To find the pressure that brings the lattice parameter c of ZnSiN2 (P-6m2) to 5.240 Å, within a tolerance of 0.010 Å, a sequence of r2SCAN+D3(BJ) calculations was run with VASP. In practice this question can only be addressed at 0, 3, 6 and 12 GPa, since these are the only settings at which runs are possible.

A calculation at 0 GPa provides the starting value of 5.402 Å. The result so far was too high, and since pressure usually shortens the lattice parameters, the next run used 3 GPa, which gave 5.309 Å. Drawing a straight line through the last two points suggests roughly 5.2 GPa, so the run is made at the nearest setting, 6 GPa, which yields 5.234 Å. This lies within the tolerance, and the search ended there.